At what biaxial strain in the (010) plane is the in-plane stress of Sr2ScNbO6 (Amm2) equal to 4.58 GPa, within 0.90 GPa? We settle this with WC calculations in SIESTA. In this set of calculations, runs are possible at -3, -1.5, +1.5 and +3 % and nowhere in between.

At +3 %, the first result is 7.36 GPa. We are too high at the moment. Recall that more stretching needs more tensile stress. Following that, we try −1.5 % next, which gives −4.71 GPa. The last two runs, joined by a straight line, point to roughly +2.0 %. We take +1.5 %, the nearest option, which gives 4.08 GPa. This is within tolerance: 4.08 GPa at +1.5 %, found in three runs.